### Finding the share of S replaced by Se that sets the maximum zone-centre vibration frequency of ZrS2 (CdI2 type)

Worked exercise: using rVV10 in the unnamed code, determine the share of S replaced by Se for which the maximum zone-centre vibration frequency of ZrS2 (CdI2 type) equals 311.5 cm⁻¹ to within 3.0 cm⁻¹. We are restricted to the settings 0, 16.7, 50, 83.3 and 100 %, since runs are possible at these and at no others.

The first run, at 16.7 %, gives 304.8 cm⁻¹. Since the result is too low and its trend is not yet known, a second calculation is carried out at 83.3 %, giving 282.3 cm⁻¹. The last step went the wrong way, so the next run is on the other side, at 0 %. It gives 311.1 cm⁻¹. This meets the target of 311.5 cm⁻¹ within the tolerance, and the search ends after three runs.